Task: among 14 crystals of three elements, find one whose bulk modulus is 100 GPa, within 10 GPa. Candidates are computed one after another. We use MACE-MPA-0 in MACE. Earlier calculations give the volume per atom of each candidate. The table lists these values.

```
candidate            volume per atom (Å³)
Nb3V2N5 (Cm)                        10.19
KNaAu2 (P4/mmm)                     27.00
Ti2NbN3 (Immm)                       9.98
AlGaBi2 (Cm)                        32.98
VCdO3 (Cmcm)                        17.05
YGaO3 (P6_3/mmc)                    12.78
CoRuSi2 (P2_1)                      12.07
TaCoRu2 (P4/mmm)                    14.02
KHgSe (C2/m)                        32.04
Cu4TeSe5 (I4/m)                     18.98
CdHg4S5 (I-4m2)                     26.97
Zr5Bi3Sb (P6_3/mcm)                 23.36
TaMnB4 (R3m)                         8.80
TaNb3P4 (Pmm2)                      15.51
```

Earlier results for crystals of three elements show a pattern. Those with a larger volume per atom mostly have a lower bulk modulus. This guides the choice.

The search begins with TaMnB4. It gives 271 GPa.

The value is too high. We choose Zr5Bi3Sb, whose volume per atom is larger, at 23.36 Å³. It returns 99 GPa.

This crystal is the one we were looking for. The search ends.